## Finding the strain along [11-20] under uniaxial stress that gives Al2SbP (P3m1) a target minimum direct gap

For Al2SbP (P3m1), we search for the strain along [11-20] under uniaxial stress that gives a minimum direct gap of 0.54 eV within 0.01 eV, using SCAN in VASP 6.6.1. The calculations start from structures already relaxed with PBEsol. Runs exist only at the following settings: -3, -2, -1 and 0 %.

A first run at 0 % returns 0.63 eV.

A value that is too high at the outermost setting leaves only one direction open. The search therefore tries -2 % next and obtains 0.54 eV.

The result is close enough to the target, and no further run is needed.